Calculations with PBEsol in Quantum ESPRESSO are made, one candidate after another, to find which of 12 crystals of space group Pmmm that contain platinum reaches a net spin moment per atom of 0.850 μB within 0.050 μB.

Listed below is the density of states near the Fermi level of each candidate, as found in earlier calculations.

| candidate | DOS within 0.2 eV of the Fermi level (states/eV per atom) |
|---|---|
| Fe2PdPt | 0.635 |
| MnFe2Ni2Pt3 | 0.833 |
| CoNi2Pt | 1.184 |
| CoNiCuPt | 1.366 |
| AlFePtRh | 0.828 |
| CoCu2Pt | 1.084 |
| NiPtRhRu | 1.657 |
| Mn2PdPt | 0.452 |
| Ni3Pd2Pt3 | 1.634 |
| Fe2CoNi3Pt2 | 0.644 |
| MnNi5PdPt | 1.440 |
| FePd2Pt | 0.937 |

Among crystals of space group Pmmm that contain platinum, a higher density of states near the Fermi level has generally gone together with a smaller net spin moment per atom in earlier results, and the search makes use of this. For Ni3Pd2Pt3, the first candidate, the calculation yields 0.427 μB. Since the value is too low, MnNi5PdPt is calculated next, its density of states near the Fermi level (1.440 states/eV per atom) being lower. The result is 0.873 μB. Its value lies within the tolerance, and this crystal is accordingly the one that was sought. The search required two runs.